The task was to set the pressure so that TaVO5 (I4mm) had a volume per atom of 17.1 Å³, within 0.1 Å³. Calculations with PET-OMat-S in UPET answered it. We could run the calculations at 0, 4, 8 and 12 GPa and at no other settings.

We started at 0 GPa. The result was 17.6 Å³. So far the result was too high. It is known that pressure lowers the volume per atom. That pointed to 8 GPa as the next setting. The run gave 16.6 Å³. A linear estimate put the target at about 4.0 GPa. The next run used 4 GPa, the nearest setting. Result: 17.1 Å³. That met the tolerance. The search was over after three runs.